ScAlO3 (R-3c): finding the pressure that gives a chosen density

The task is to find the pressure that gives ScAlO3 (R-3c) a density of 4.41 g/cm³, to within 0.02 g/cm³. The density is calculated with r2SCAN in the unnamed code. Runs are possible at 0, 5, 10, 15 and 20 GPa and at no other setting.

The first run, at 0 GPa, gives 4.23 g/cm³.

The value so far is too low. It is known that pressure raises the density. The next setting is therefore 5 GPa, on the side this points to. It gives 4.33 g/cm³.

The last two runs define a straight line. It meets the target at roughly 9.0 GPa, so the next run is at 10 GPa. The value is 4.42 g/cm³.

This lies within the tolerance. The search ends here.